The goal here is to find the biaxial strain in the (001) plane at which Si3GeO8 (C2) has a volume per atom of 13.68 Å³, within 0.04 Å³. We answer this with LDA, using Quantum ESPRESSO. You may choose only among -0.8, 0, +0.8 and +1.6 %, since no other settings can be run.

The search begins with a run at +1.6 %, which gives 14.19 Å³. To correct a value that is too high, we use the fact that stretching a crystal usually gives it more volume. This leads to 0 %, and the run gives 13.70 Å³. With this result close enough to 13.68 Å³, the search ends after two runs.